The electron affinity of single layers that contain sulfur and the search for a target value

Here, 9 single layers that contain sulfur are candidates. One of them should have an electron affinity of 5.4 eV, within 0.1 eV. The candidates are calculated one by one with SCAN, using VASP. A separate method, PBEsol, was used earlier to relax the structures. Values of band gap from earlier calculations are available for all candidates. They are shown here.

| candidate | band gap (eV) |
|---|---|
| ZrPtSn2S8 | 1.4 |
| Hf2TiSnS8 | 0.9 |
| W2MoS6 | 2.0 |
| WMoS4 | 1.9 |
| SnS | 1.6 |
| BiSbS3 | 0.8 |
| Hf4TiSnS12 | 0.8 |
| GeS | 1.5 |
| Ge2SeS | 1.2 |

For single layers that contain sulfur, earlier results indicate that a larger band gap mostly goes with a smaller electron affinity. The candidates are chosen with this in mind.

The search begins with Hf2TiSnS8. It gives 5.7 eV. The result is too high. A larger band gap is therefore sought. ZrPtSn2S8 is chosen (1.4 eV), and it gives 5.4 eV. This crystal is accordingly the one looked for, and no further crystals are examined.